**Which of the crystals of the NiAs type has the wanted lattice parameter a**

Among 15 crystals of the NiAs type, the aim is one with a lattice parameter a of 3.9090 Å, within 0.0500 Å. Candidates are calculated one after another with r2SCAN+rVV10 in VASP. For every candidate, the mean atomic mass is known in advance:

```
candidate  mean atomic mass (u)
TiS                       39.96
BAs                       42.87
VN                        32.47
NiSe                      68.83
TcN                       55.50
NiAs                      66.81
ScTe                      86.28
NiSb                      90.23
ZnSe                      72.18
InN                       64.41
TaN                       97.48
GeTe                     100.11
ScSe                      61.96
ScS                       38.51
NbN                       53.46
```

Earlier results for crystals of the NiAs type point to a rule that holds for most of them: a higher mean atomic mass goes with a larger lattice parameter a. The candidates were picked on that basis.

For GeTe, the first candidate, the result is 4.1324 Å.

That is too high, so the next candidate has a lower mean atomic mass: NiSb, at 90.23 u. It gives 3.9171 Å.

That meets the target of 3.9090 Å, and the search stops after two runs.